# Determination of the pressure that sets the volume per atom of Ta3Cr3W2N4 (P4mm)

Target: a volume per atom of 11.326 Å³ for Ta3Cr3W2N4 (P4mm), within 0.010 Å³. Variable: pressure. Method: PBE in GPAW. For this search, runs are limited to 0, 2, 4 and 6 GPa.

A first calculation at 4 GPa gives 11.297 Å³. With the result too low, the search turns to the side indicated by physics: pressure lowers the volume per atom. Accordingly, 0 GPa is run next and returns 11.441 Å³.

The target lies between the results at 0 GPa and 4 GPa, so the next run is at 2 GPa, between them. It gives 11.368 Å³. Between 2 GPa and 4 GPa there is no further setting, and the target of 11.326 Å³ lies between their two results. Neither result is within the tolerance. The best available result is 11.297 Å³ for 4 GPa. A straight line through both results crosses 11.326 Å³ at about 3.2 GPa.